Search over 11 crystals that contain silver for an effective electron mass of 0.21 mₑ, within 0.03 mₑ. Method: r2SCAN+rVV10. Program: VASP 6.6.1. One candidate per run. The calculations use structures relaxed beforehand with PBEsol.

The table below gives the band gap of every candidate. These values come from earlier calculations.

```
candidate,band gap (eV)
Cs2VAgO4 (Cmc2_1),3.13
Ag2GeS3 (Cc),0.67
AlInAg2Te4 (I-4),1.05
MgAg2C2O6 (R-3),1.87
Li3Mg2AgC4O12 (P1),3.48
AlGaAg2Te4 (I-4),1.14
AlAgTe2 (I-42d),1.66
AgInTe2 (I-42d),0.52
In2Ag2GeS6 (Cc),1.20
GaAgTe2 (I-42d),0.72
LiMgAgC2O6 (R3),2.89
```

The choice follows a trend seen in earlier results for crystals that contain silver. There, a larger band gap mostly means a larger effective electron mass.

Li3Mg2AgC4O12 is calculated first. It gives 1.32 mₑ. The result is above the target. Ag2GeS3 has a smaller band gap (0.67 eV) and is tried next. It gives 0.14 mₑ. Linear estimate: a band gap of about 0.84 eV. Nearest remaining candidate: GaAgTe2, with 0.72 eV. Result: 0.07 mₑ. The result for GaAgTe2 moved away from the target, against the rule of thumb. So the band gap is not all that counts. The search goes on. Since the value fell short of the target, AlInAg2Te4 was chosen for its larger band gap of 1.05 eV. The result was 0.10 mₑ. This is too low. The next candidate is In2Ag2GeS6, whose band gap is larger, at 1.20 eV. It gives 0.23 mₑ. This is the crystal searched for. The search ends.